The task is to find, among 11 point defects in crystals that contain nitrogen, a crystal with a substitution energy of 3.162 eV, to within 0.100 eV, calculating one candidate at a time with MACE-MPA-0 in MACE 0.3.16. To start with, this is the change in volume per atom of each candidate from earlier calculations:

```
candidate  crystal structure                      defect  change in volume (%)
NaLiAsPN4                I-4   C-doped, cell of 32 atoms                  1.94
ZrHfN                 Pmn2_1   C-doped, cell of 24 atoms                  0.57
MoN2                P6_3/mmc   V-doped, cell of 24 atoms                 -1.39
Hf4C3N                 Pm-3m   B-doped, cell of 32 atoms                  0.88
HfTi2CN2              I4/mmm  Pb-doped, cell of 30 atoms                  4.02
Zr2HfNbN4              P-6m2   C-doped, cell of 32 atoms                  0.53
Ti2InN              P6_3/mmc   C-doped, cell of 32 atoms                  0.35
GaIn3N4                 P3m1  Pb-doped, cell of 32 atoms                  3.01
HfMoCN                  P3m1  Ti-doped, cell of 36 atoms                 -1.12
Ti3NbCN3                 R3m  Mo-doped, cell of 32 atoms                  0.32
Sc2AlN3                P-3m1  Zn-doped, cell of 24 atoms                  1.81
```

Earlier results for point defects in crystals that contain nitrogen show that a larger change in volume per atom mostly goes with a higher substitution energy, and we use that to pick the next candidate.

First up is C-doped Ti2InN, which gives 1.535 eV. The value is too low. The next choice is therefore Zn-doped Sc2AlN3, which has a larger change in volume per atom of 1.81 %, and its result is 3.229 eV. So the search stops here, since this crystal is the one we were after, found after two runs.